# Formation energy screening of crystals that contain nickel against a target value

Using Quantum ESPRESSO with PBE, the formation energy is calculated for candidates from 16 crystals that contain nickel, one at a time, until one reaches −0.736 eV/atom within 0.070 eV/atom. For each candidate, the mean atomic mass is available in advance, as follows.

| candidate | mean atomic mass (u) |
|---|---|
| Al4Ni2PtRu (R-3m) | 65.18 |
| Ti2Ni2N3F3 (R3) | 31.21 |
| NiCuF4 (Cmmm) | 33.04 |
| Al2Ni5Pt (R-3m) | 67.81 |
| NiSb2 (Pnnm) | 100.74 |
| Fe4Ni (I4/mmm) | 56.41 |
| CoNiPtRu (Pmmm) | 103.44 |
| HfGaNi2As (I4mm) | 88.10 |
| Ti2NiPdSi2 (Pmc2_1) | 52.84 |
| Sc2FeNiO6 (R3) | 30.04 |
| NiPd (CsCl type) | 82.56 |
| NiCu7 (Im-3m) | 62.94 |
| CrFeNi2 (Pmmm) | 56.31 |
| Ti4Ni2PdPtSi4 (Pm) | 60.22 |
| InNi2Bi (Pmn2_1) | 110.30 |
| NaLaNi2O4 (Amm2) | 42.91 |

The choice is guided by earlier results for crystals that contain nickel, in which a higher mean atomic mass usually accompanies a higher formation energy.

The first candidate is Sc2FeNiO6, whose formation energy comes out at −2.223 eV/atom. The value falls short of the target, so the next candidate should have a higher mean atomic mass. NiPd, at 82.56 u, gives 0.068 eV/atom. Linear estimate from the last two results: mean atomic mass about 64.13 u. Closest remaining candidate: Al4Ni2PtRu, at 65.18 u. Result: −0.736 eV/atom. This crystal is therefore the one being looked for.